Which of 14 crystals of three elements reaches a minimum direct gap of 2.84 eV, within 0.20 eV? Candidates are calculated one after another with LDA in VASP 6.6.1. Structural relaxation was done separately, with r2SCAN, before these runs. Each candidate's mean atomic mass is known in advance:

```json
[
  {"candidate": "SnSiO4", "structure": "C222_1", "mean atomic mass (u)": 35.13},
  {"candidate": "Ge2TeSe", "structure": "Cm", "mean atomic mass (u)": 87.96},
  {"candidate": "TaAlO4", "structure": "Cmc2_1", "mean atomic mass (u)": 45.32},
  {"candidate": "GaIn2P3", "structure": "P3m1", "mean atomic mass (u)": 65.38},
  {"candidate": "Ge2Bi2Te5", "structure": "Cm", "mean atomic mass (u)": 133.47},
  {"candidate": "TiSi3O8", "structure": "P2/m", "mean atomic mass (u)": 21.68},
  {"candidate": "Rb4SiO4", "structure": "P-1", "mean atomic mass (u)": 48.22},
  {"candidate": "CaGeO3", "structure": "R-3", "mean atomic mass (u)": 32.14},
  {"candidate": "AlInAs2", "structure": "Pmn2_1", "mean atomic mass (u)": 72.91},
  {"candidate": "HfSi4C5", "structure": "I-4", "mean atomic mass (u)": 35.09},
  {"candidate": "LaNbO4", "structure": "P-4m2", "mean atomic mass (u)": 49.30},
  {"candidate": "ScIn3O6", "structure": "R3", "mean atomic mass (u)": 48.54},
  {"candidate": "NaScF4", "structure": "P-6", "mean atomic mass (u)": 23.99},
  {"candidate": "Y2Zr2O7", "structure": "Fd-3m", "mean atomic mass (u)": 42.93}
]
```

Earlier results for crystals of three elements mostly pair a higher mean atomic mass with a smaller minimum direct gap. The next candidate is chosen on that basis. Starting with Ge2Bi2Te5, the calculated minimum direct gap is 0.38 eV. Ge2TeSe follows, chosen for its lower mean atomic mass of 87.96 u. Result: 0.65 eV. To raise the value, Rb4SiO4 (mean atomic mass 48.22 u, so lower) is tried: 2.52 eV. A straight-line estimate gives a mean atomic mass of about 41.42 u. Of the remaining candidates, Y2Zr2O7 at 42.93 u is nearest. Result: 2.80 eV. That meets the target within the tolerance. This crystal is the one sought, and the search ends here.